## Tuning the mean nearest-neighbour distance of WMo3Se5S3 (P3m1) by biaxial strain in the (0001) plane

At which biaxial strain in the (0001) plane does the mean nearest-neighbour distance of WMo3Se5S3 (P3m1) reach 2.448 Å, within 0.002 Å? PBE+D3(BJ) calculations in VASP are used to find out. Calculations are available only at -3, -1.5, 0, +1.5 and +3 %.

At +1.5 %, the first calculation yields 2.477 Å. Because stretching a crystal usually moves its atoms apart, a value that is too high points to −1.5 % as the next setting. That run gives 2.458 Å. The last two runs, joined by a straight line, point to about −3.1 %. At −3 %, the nearest setting available, the result is 2.449 Å. This is within the tolerance, so the search ends after three runs.

For reference, the full sequence of runs is tabulated below.

| strain (%) | mean nearest-neighbour distance (Å) |
|---|---|
| 1.5 | 2.477 |
| −1.5 | 2.458 |
| −3 | 2.449 |